Calculations with PBEsol in Quantum ESPRESSO were used to determine the biaxial strain in the (0001) plane at which the mean nearest-neighbour distance of Mn3Ni3AsP2 (P-6) reaches 2.2659 Å, within 0.0040 Å. No settings other than -2.4, -1.2, 0, +1.2 and +2.4 % were considered in the calculations.

The value obtained in the first run, at +1.2 %, is 2.2902 Å.

The next run used −1.2 %, which gave 2.2471 Å. This setting was chosen on the side indicated by physics, since stretching a crystal usually moves its atoms apart and the preceding value was too high.

A straight line through the last two runs reaches the target at about −0.2 %. The nearest available setting is 0 %, which gives 2.2684 Å.

The deviation from the target is within the tolerance. The search was therefore closed.